At which biaxial strain in the (0001) plane does the birefringence of SiO2 (P3_221) reach 0.0033? A deviation of 0.0008 is allowed. The runs use PBE in the unnamed code. The settings at which a calculation may be performed are restricted to 0, +1, +2 and +3 %.

At +3 %, the first run yields -0.0029. An end setting was tried first, and the value was too low. The remaining settings all lie on one side of it. Next comes +1 %, which gives 0.0052. Between +1 % and +3 % the value crosses the target. A run at +2 % is made inside that range. It yields 0.0013. Result: no setting fits. The neighbours +1 % and +2 % straddle the target of 0.0033. Both miss it by more than the tolerance. The closer value is 0.0052, for +1 %. A straight line between the two results reaches the target at about +1.5 %.